### Finding a crystal with a given volume per atom among crystals that contain zirconium

For 17 crystals that contain zirconium, the aim was to find one with a volume per atom of 11.1 Å³, within 0.6 Å³. The volume per atom was obtained one candidate at a time, with PET-MAD-S 1.6+D3(BJ) in UPET 0.3.1. For each candidate, the mean atomic mass, which was known beforehand, is given in the following table.

```
candidate   structure  mean atomic mass (u)
Zr3N4           Fd-3m                 47.10
ZrHf3Si4S4       I4mm                 72.27
ZrNCl            R-3m                 46.89
BaZrO3         I4/mcm                 55.31
Zr3SiO8          P2/m                 35.81
Ba3ZrHf2O9     P4/mmm                 66.95
ZrSnS4           P2/m                 56.36
ZrHf3Se8         P2/m                104.87
ZrHf2Se4S2         Cm                 92.02
ZrSi3O8          Fmm2                 25.29
ZrSiGe2O8        Cmmm                 32.71
ZrTi3O8         P-4m2                 30.23
ZrTiS6             Pm                 41.43
ZrHf3Se8          P-1                104.87
ZrSiO4          I-4m2                 30.55
ZrHfTi2Se8       Pmm2                 83.10
ZrTiPb2O6        Imm2                 64.95
```

For crystals that contain zirconium, a higher mean atomic mass has been found in earlier results to go mostly with a larger volume per atom. The choice was guided by this. For ZrHf3Se8 (P-1), the first candidate, the volume per atom came out as 25.2 Å³. The result exceeded the target, and Zr3SiO8, whose mean atomic mass was 35.81 u, was chosen for its lower mean atomic mass. It gave 11.5 Å³. After two runs, Zr3SiO8 was found to meet the target, with 11.5 Å³.